We look for the biaxial strain in the (100) plane at which the volume per atom of HfTi3O8 (Cm) reaches 12.698 Å³, within 0.010 Å³, and answer this with MACE-MPA-0+D3(BJ) calculations in MACE 0.3.16. We restrict the search to -1.5, -1, -0.5 and 0 %, since the setup allows runs at these settings only.

The first result is 12.663 Å³, at -0.5 %.

The current value is too low, and stretching a crystal usually gives it more volume. The next run therefore uses 0 % and returns 12.726 Å³.

Neither -0.5 % nor 0 % reaches the tolerance, although 12.698 Å³ lies between their results. The search therefore stops with 0 % as the nearest setting, giving 12.726 Å³, and estimates by a straight line that the target falls at about -0.22 %.